The aim is to find the share of Ni replaced by Ru at which the mean nearest-neighbour distance of Ni4SiGe (Pmn2_1) reaches 2.322 Å, within 0.003 Å. Calculations with r2SCAN in the unnamed plane-wave code are used to answer this. Only the settings 0, 25, 62.5, 75 and 100 % were available for the runs.

The first run, at 25 %, gives 2.328 Å. To learn which way the value moves, a second run is made at 75 %, since the result so far is too high. This run gives 2.417 Å. The last step went the wrong way, so the next run is at 0 %, on the other side. It gives 2.321 Å. That value is close enough to the target of 2.322 Å, and no further runs are needed. If one interpolates between the runs, 2.322 Å is obtained exactly at approximately 3.6 %.